The task is to find the strain along [100] under uniaxial stress at which AuCl3 (P2_1/c) has a volume per atom of 28.365 Å³, within 0.010 Å³. For this, calculations are made with HSE06+D3 in VASP 6.6.1. Runs are restricted to a fixed set of settings, namely -1.5, -1, -0.5 and 0 %.

First, the calculation is run at 0 %, giving 28.500 Å³. The result obtained so far is too high. This can be corrected by using the fact that stretching a crystal usually gives it more volume. On that basis -1 % is chosen, giving 28.267 Å³. A straight line through the last two runs reaches the target at about -0.58 %. The nearest setting available is -0.5 %, where 28.370 Å³ is obtained. The difference from the target, 28.365 Å³, is now within the tolerance, so the search can be ended.